Minimum direct gap of SiGe5N8 (I-4) as a function of biaxial strain in the (001) plane

Calculations with LDA in CP2K are used to find the biaxial strain in the (001) plane that gives SiGe5N8 (I-4) a minimum direct gap of 2.12 eV, with a tolerance of 0.02 eV. The geometries were taken from earlier relaxations with r2SCAN. Runs are available at -1, 0, +1 and +2 % and at no intermediate or further settings.

The run at 0 % is the first and gives 2.42 eV.
Too high a value was obtained. With only one run the direction is unknown, so a second one is done at -1 %. It gives 2.53 eV.
Drawing a straight line through the last two points puts the target near +2.7 %. The run at +2 %, the nearest available setting, gives 2.13 eV.
The result is within the tolerance, which ends the search. In total, three runs were needed.